To determine the thickness of a film with (110) faces at which AlP (zinc blende) attains an electron affinity of 5.13 eV, within 0.03 eV, a series of PBE calculations was carried out in GPAW 26.7.0. Calculations are available only at 5.8, 9.7, 13.6 and 17.5 Å, so the search is confined to these settings.

Starting at 17.5 Å, the calculation gives 4.52 eV.

With the first run placed at one end of the range of settings and its result too low, the remaining candidates all lay on one side, and the following run, at 13.6 Å, gave 4.62 eV.

The previous step fell short of the target, so the setting was taken further, to 9.7 Å, where the value is 4.67 eV.

The last step went in the right direction but not far enough, so the next calculation is made further on, at 5.8 Å. It gives 5.14 eV.

This is close enough to the target of 5.13 eV, and the search ended after four runs.